### The volume per atom of CuIrMo2 (Pmm2) as a function of the pressure

The question here is which pressure brings the volume per atom of CuIrMo2 (Pmm2) to 13.56 Å³ within 0.02 Å³, and we address it with LDA in SIESTA 5.4.2. Because the runs could be performed only at 0, 2, 4, 6 and 8 GPa, the search for the wanted value is restricted to these settings.

At 8 GPa, the initial run gives 13.41 Å³.

The value so far was too low. Because pressure lowers the volume per atom, the next run used 6 GPa, which gave 13.48 Å³.

Following a linear estimate of about 3.7 GPa from the last two runs, we take the closest available setting, 4 GPa, which gives 13.57 Å³.

This meets the target of 13.56 Å³ within the tolerance, and the search stops.

The following table summarizes each of the runs described above, listed in the order they were made.

```
pressure (GPa)  volume per atom (Å³)
8                              13.41
6                              13.48
4                              13.57
```